# Finding the right biaxial strain in the (001) plane for a target in-plane stress of HfTa3NbC5 (Imm2)

At what biaxial strain in the (001) plane is the in-plane stress of HfTa3NbC5 (Imm2) equal to −7.195 GPa, within 0.900 GPa? We settle this with PET-OMat-S calculations in UPET 0.3.1. Only the settings -1.5, -0.75, +0.75 and +1.5 % can actually be computed here.

We start at −1.5 % and get −9.106 GPa. We are too low at the moment. Recall that more stretching needs more tensile stress. Following that, we try −0.75 % next, which gives −4.415 GPa. The target of −7.195 GPa lies between the results for −1.5 % and −0.75 %, but neither is within the tolerance. The closest is −1.5 %, with −9.106 GPa. A straight line between the two results would reach the target at about −1.19 %.